**Picking out one of the crystals that contain niobium by its longitudinal speed of sound**

Here 11 crystals that contain niobium are screened for a longitudinal speed of sound of 7.43 km/s, with a tolerance of 0.20 km/s, by calculating one candidate after the other with PBEsol in the unnamed code. The table below lists the mean nearest-neighbour distance for each candidate, taken from earlier calculations.

```
candidate            mean nearest-neighbour distance (Å)
NbMoSi4 (Cmmm)                                     2.640
Ta2Nb2VN5 (P-6m2)                                  2.177
TiNbB4 (P6/mmm)                                    1.975
TiNbMo2 (Heusler)                                  2.737
NbCo2Rh (P4/mmm)                                   2.598
NbCo2 (cubic Laves)                                2.485
TaNb (CsCl type)                                   2.838
Ti3NbN4 (Cmmm)                                     2.106
Ta2Nb2CN3 (P3m1)                                   2.182
Nb3W (P4/mmm)                                      2.802
TaNb2WC2 (P3m1)                                    2.155
```

In earlier results for crystals that contain niobium, those with a larger mean nearest-neighbour distance have mostly had a lower longitudinal speed of sound, and this guides the choice here.

1. For the first candidate, NbCo2Rh, the calculated longitudinal speed of sound is 6.70 km/s.
2. As the result lies below the target, the search continues with NbCo2, where the mean nearest-neighbour distance is smaller at 2.485 Å, and obtains 6.75 km/s.
3. That is too low, so the next candidate should have a mean nearest-neighbour distance that is smaller: Ta2Nb2CN3, with 2.182 Å. It gives 7.29 km/s.

This is the one we were after, which ends the search after three runs.